This search covers 10 crystals of four elements and targets an effective electron mass of 0.24 mₑ within 0.03 mₑ. The effective electron mass is calculated for each candidate in turn, with BEEF-vdW in VASP 6.6.1.

Earlier calculations provide the following minimum direct gaps for the candidates.

```
candidate    structure  minimum direct gap (eV)
Mg2Sc2Te2S3      P-3m1                      2.0
MgSn3C4N8         R-3m                      2.1
ZrHfGe2O8          I-4                      4.1
ZnBeGe2N4          I-4                      2.3
Mg2AlAgSe4       I-42m                      1.9
BaBiAsO6          P312                      1.6
ScTaSn2O6        Fm-3m                      2.0
Lu2TaN3O          Immm                      0.4
MgCdGe2P4          I-4                      1.2
BaYSe2F         P4/mmm                      2.0
```

We are guided by a trend from earlier results for crystals of four elements: a larger minimum direct gap mostly comes with a larger effective electron mass. Our first calculation, for ZrHfGe2O8, yields 0.86 mₑ. To bring the value down, the search moves to a smaller minimum direct gap and takes ZnBeGe2N4 (2.3 eV), which gives 0.24 mₑ. This is the crystal we were after, which completes the search.